Among 15 crystals that contain aluminium, one with a Debye temperature of 472 K to within 10 K was sought. Candidates were calculated one at a time with optB86b-vdW in VASP. Each candidate's mean nearest-neighbour distance has been obtained in earlier calculations. The values are summarised in the following table.

```
candidate,mean nearest-neighbour distance (Å)
Al2Ru (antifluorite),2.531
AlIr7 (Fm-3m),2.723
AlCo (CsCl type),2.455
AlRu2Si (P4/mmm),2.538
AlPt7 (Fm-3m),2.778
ScAl3N4 (P-43m),1.940
Al2Cu (antifluorite),2.494
Al2Ni (antifluorite),2.450
LiAl (Fd-3m),2.753
Sc4Al3Ru (Im-3m),2.873
Sc3AlN4 (P-43m),2.004
Al2RhOs (Heusler),2.596
LiAl2Rh (Heusler),2.605
ScAlN2 (P-4m2),1.974
AlSb (zinc blende),2.685
```

The choice of candidates was guided by earlier results for crystals that contain aluminium, in which those with a larger mean nearest-neighbour distance mostly show a lower Debye temperature.

1. To begin, AlPt7 is taken, giving a Debye temperature of 258 K.
2. Since the value is below the target, the next choice is AlCo, whose mean nearest-neighbour distance is smaller at 2.455 Å. The result is 625 K.
3. Next, Al2RhOs is chosen, since its mean nearest-neighbour distance of 2.596 Å lies nearest to 2.590 Å, where a straight line through the last two results meets the target. It gives 478 K.

The search thus ends with this crystal, which meets the target within the tolerance.